### A target mean nearest-neighbour distance sought within crystals of three elements

From a set of 15 crystals of three elements, a crystal with a mean nearest-neighbour distance of 1.9781 Å (tolerance 0.0300 Å) is sought. The calculations are carried out with LAK in VASP 6.6.1, for one candidate at a time. The table below gives the known mean atomic mass for every candidate.

| candidate | structure | mean atomic mass (u) |
|---|---|---|
| HfMoN2 | P-6m2 | 75.61 |
| ScInN2 | R-3m | 46.95 |
| LiNbO3 | R3c | 29.57 |
| Hf2TiN3 | C2/m | 74.48 |
| SrSnO3 | R-3 | 50.87 |
| AlSnTe2 | P4/mmm | 100.22 |
| SiGe2Sn3 | Cm | 88.25 |
| NbCo2Ir | Heusler | 100.75 |
| W5Mo2N7 | P-6m2 | 86.37 |
| LaTaO4 | Cmmm | 63.98 |
| TiNiSi | half-Heusler | 44.88 |
| NaAgCl2 | R-3m | 50.44 |
| Sc2Sn2O7 | C2/m | 39.94 |
| TiSiO4 | F-43m | 23.32 |
| In5As3N2 | C2 | 82.69 |

Among crystals of three elements, earlier results indicate that a higher mean atomic mass mostly goes with a larger mean nearest-neighbour distance. The choice of candidates follows this trend.

1. The search begins with W5Mo2N7, for which the calculated mean nearest-neighbour distance is 2.1741 Å.
2. Too high, so Hf2TiN3 is tried next, with a lower mean atomic mass of 74.48 u. Its result is 2.1987 Å.
3. The result for Hf2TiN3 runs against the expected trend, moving away from the target. The mean atomic mass therefore offers only partial guidance, and the search continues. With the value too high, LaTaO4 is chosen next for its lower mean atomic mass of 63.98 u. The calculation returns 2.0647 Å.
4. From the last two results, a linear estimate suggests a mean atomic mass of about 57.19 u. The nearest candidate still available is SrSnO3, with a mean atomic mass of 50.87 u. It returns 2.1486 Å.
5. Contrary to expectation, SrSnO3 gives a value further from the target. The mean atomic mass is evidently not the only factor, and the search proceeds. With the value too high, Sc2Sn2O7 is chosen next for its lower mean atomic mass of 39.94 u. The calculation returns 1.9813 Å.

With this result inside the tolerance, the crystal sought has been found after five runs.